To find a crystal with a longitudinal speed of sound of 3.82 km/s (tolerance 0.20 km/s) among 13 crystals of space group P2_1/m, we calculated candidates individually with PET-MAD-S 1.6 in UPET. Values of the mean nearest-neighbour distance from earlier calculations are available for all candidates and are collected in the table below.

| candidate | mean nearest-neighbour distance (Å) |
|---|---|
| NbMoTe3 | 2.73 |
| TiPdSi2 | 2.43 |
| PtIrSi2 | 2.41 |
| Al2AsP | 2.38 |
| SiGeSnN4 | 1.80 |
| PbSeO3 | 1.86 |
| Th2BrN2Cl | 2.64 |
| Si5Sn | 2.39 |
| Zr2HfN3 | 2.26 |
| Al2CuAu | 2.50 |
| ZrTi3Si4 | 2.50 |
| Sb2Te2S | 2.77 |
| Sb2Te2Se | 2.89 |

Guided by earlier results for crystals of space group P2_1/m, candidates were chosen on the basis that a larger mean nearest-neighbour distance mostly goes with a lower longitudinal speed of sound among them. With SiGeSnN4 as the first candidate, the longitudinal speed of sound is 7.30 km/s. Next, TiPdSi2 was chosen for its larger mean nearest-neighbour distance of 2.43 Å, since the previous value was too high. It yields 5.33 km/s. With the value above the target, we turned to NbMoTe3, whose mean nearest-neighbour distance is larger at 2.73 Å, giving 3.64 km/s. Since its value matches the target of 3.82 km/s within the tolerance, this crystal is the one that was looked for.